Searching crystals that contain tin for a given density

We look among 12 crystals that contain tin for one whose density equals 6.73 g/cm³ to within 0.20 g/cm³. Each candidate in turn receives a WC calculation in SIESTA. Before any calculation, we have the mean atomic mass of every candidate, as follows.

```
candidate         structure  mean atomic mass (u)
Ge2SnS3                Immm                  60.0
HfSn3S8                R-3m                  65.9
Mg2ZrSnO6            P4/mmm                  35.5
SnPbO3     cubic perovskite                  74.8
SrSnO3                 Imma                  50.9
Fe3Sn                 Fm-3m                  71.6
AlCuSn                 Ima2                  69.7
SnNF           half-Heusler                  50.6
SiSn3O8                C2/m                  42.7
RhSn              NiAs type                 110.8
SnPbO3                 P4mm                  74.8
In2Pd9Sn              P-3m1                 108.8
```

For crystals that contain tin, previous results indicate that mean atomic mass and density mostly rise together, so that a higher mean atomic mass points to a higher density. This serves as a guide in the search.

We begin with In2Pd9Sn, which gives 11.38 g/cm³. We are above the target and move to Ge2SnS3, whose mean atomic mass of 60.0 u is lower. This gives 4.70 g/cm³. Since the result falls short of the target, the next candidate has a higher mean atomic mass. We take SnPbO3 (cubic perovskite) (74.8 u) and find 8.98 g/cm³. A linear estimate from the last two results places the target near a mean atomic mass of 67.0 u. We take HfSn3S8, the closest of those left at 65.9 u, and obtain 4.69 g/cm³. Drawing a straight line through the two latest results, we expect the target at a mean atomic mass of roughly 70.1 u. AlCuSn, with 69.7 u, lies nearest among the rest. It yields 6.67 g/cm³. The result meets the target of 6.73 g/cm³, so this crystal is the one sought.